From a set of 11 crystals of three elements, a crystal with a maximum zone-centre phonon frequency without LO shift of 330 cm⁻¹, within 10 cm⁻¹, is to be found by successive SevenNet-l3i5+D3(BJ) calculations with SevenNet 0.13.0. Values of the bulk modulus from earlier calculations are given below for all candidates.

```
candidate  structure  bulk modulus (GPa)
Sc4InN5         R-3m               198.9
ScNbCl8           P2                11.2
Sc3InO6           R3               172.6
CdPdO3            Cc                91.8
Sc4InN5         C2/m               202.8
Sn3SeS5         P3m1                35.4
GaIn2Sb3          Cc                41.6
MgSiO3           R3c               223.8
PtSnS4          P2/m                43.0
LuScF6         P-3m1                98.2
NaLi7O4           Cm                70.5
```

For crystals of three elements, it is known from earlier results that the maximum zone-centre phonon frequency without LO shift is mostly higher where the bulk modulus is higher. This relation is applied when candidates are chosen.

1. Calculation of the first candidate, MgSiO3, gives 809 cm⁻¹.
2. As the result is too high, Sn3SeS5 is calculated next, its bulk modulus of 35.4 GPa being lower. It yields 331 cm⁻¹.

With this value, the target of 330 cm⁻¹ is reached, and this crystal was taken as the answer after two runs.